**Finding the biaxial strain in the plane normal to [001] that gives ZrGe (Pnma) a chosen shortest interatomic distance**

Here the task is to find the biaxial strain in the plane normal to [001] that brings the shortest interatomic distance of ZrGe (Pnma) to 2.620 Å, with a tolerance of 0.003 Å. The runs are done with r2SCAN in the unnamed plane-wave code. Keep in mind that the only settings I am able to compute are -1.4, -0.86, -0.76, 0 and +1.46 %.

I begin at 0 %, which gives 2.650 Å.
So far the result is too high, and I know that stretching a crystal usually moves its atoms apart. That points me to −0.86 %. It gives 2.633 Å.
If the value changed linearly, the target would be reached at about −1.52 %. The closest available setting is −1.4 %. It gives 2.622 Å.
This is near enough to 2.620 Å, and the search is finished.